The question is which of 13 crystals of space group C2/m has a minimum direct gap of 0.443 eV, within 0.040 eV. I calculated the minimum direct gap with r2SCAN+rVV10 in VASP 6.6.1, one candidate at a time. Structural relaxation was done separately, with PBE+D3(BJ), before any of these values were calculated. The mean atomic mass is already known for every candidate:

```
candidate    mean atomic mass (u)
PtSnSe2S2                   89.31
InTe                       121.21
HfPtS4                      83.64
HfSn4S10                    64.93
ZrPtS4                      69.09
ScAuBr4                     93.59
Sb2S3                       67.94
TiPtS4                      61.86
Bi2Sb2Te3S3                114.05
WMoSe4                      99.28
LiBiCl4                     59.62
HfSn2Se6                    98.86
CdSbSe3                     94.22
```

Earlier results for crystals of space group C2/m show that a higher mean atomic mass mostly goes with a smaller minimum direct gap, so that's a useful guide for picking the next candidate.

The first candidate is PtSnSe2S2, and its minimum direct gap comes out at 1.089 eV. Since the result is above the target, I picked a crystal with a higher mean atomic mass, WMoSe4 with 99.28 u, and got 1.331 eV. WMoSe4 went in the opposite direction to what the mean atomic mass suggested, so the mean atomic mass is only a rough guide. Since the result is above the target, I picked a crystal with a higher mean atomic mass, InTe with 121.21 u, and got 0.450 eV. This crystal fits 0.443 eV, which means the search is over after three runs.